## Searching among crystals of space group P4_2/mnm that contain tantalum for a set value of density

The question is which of 10 crystals of space group P4_2/mnm that contain tantalum has a density of 16.1 g/cm³, within 0.2 g/cm³. The density is calculated one candidate at a time with MACE-MPA-0 in MACE. Each candidate's mean atomic mass is already known. The table below shows these values.

```
candidate,mean atomic mass (u)
Ta2FeO6,57.08
MgTa2O6,53.58
Ta2NiO6,57.40
CaTa2O6,55.33
Ta,180.95
TaO2,70.98
Ta2ZnO6,58.14
Ta2CoO6,57.43
Ta2CuO6,57.94
Ta2Al,129.63
```

Earlier results indicate a rule for crystals of space group P4_2/mnm that contain tantalum. Those with a higher mean atomic mass mostly show a higher density. The search relies on this rule. First, Ta2FeO6 is calculated. The result is 7.8 g/cm³. Too low, so we move to a higher mean atomic mass. The candidate is Ta2Al, at 129.63 u. The calculation yields 12.5 g/cm³. The value is below the target. The next candidate needs a higher mean atomic mass. Ta has 180.95 u and gives 16.1 g/cm³. This matches the target of 16.1 g/cm³ within the tolerance. It is the crystal that was sought.